## Selection among films with (11-20) faces by ionisation energy

Among 11 films with (11-20) faces, we seek a crystal whose ionisation energy equals 4.96 eV to within 0.07 eV. Candidates are calculated one after the other with HSEsol, using VASP 6.6.1. The geometries on which these values rest were obtained by relaxation with PBE. From earlier calculations, the band gap of the candidates is as follows.

| candidate | crystal structure | film | band gap (eV) |
|---|---|---|---|
| CsNaF2(11-20) | R-3m | 7.6 Å | 6.3 |
| NaAuTe(11-20) | P6_3/mmc | 7.1 Å | 2.2 |
| In3SbAsP(11-20) | P3m1 | 4.4 Å | 2.0 |
| HgCdSe2(11-20) | P3m1 | 4.4 Å | 2.5 |
| LaYCu2O4(11-20) | – | 8 Å, Y at the surface | 3.8 |
| GaInSb2(11-20) | R3m | 11.4 Å | 1.0 |
| Si3SnC4(11-20) | R3m | 6.4 Å | 1.2 |
| InSb(11-20) | wurtzite | 7.0 Å | 1.2 |
| Ge2SnTeSe2(11-20) | P3m1 | 4.1 Å | 1.5 |
| HgZnTe2(11-20) | P3m1 | 6.8 Å | 2.1 |
| BaSnF6(11-20) | R-3 | 11.4 Å | 7.2 |

The selection relies on a trend found earlier for films with (11-20) faces: a larger band gap mostly accompanies a higher ionisation energy.

The search begins with InSb(11-20). Its ionisation energy is 5.35 eV. The result exceeds the target. The next candidate is therefore GaInSb2(11-20), whose band gap is smaller at 1.0 eV. Its result is 4.97 eV. The crystal thus meets the target of 4.96 eV, and no further candidate is examined.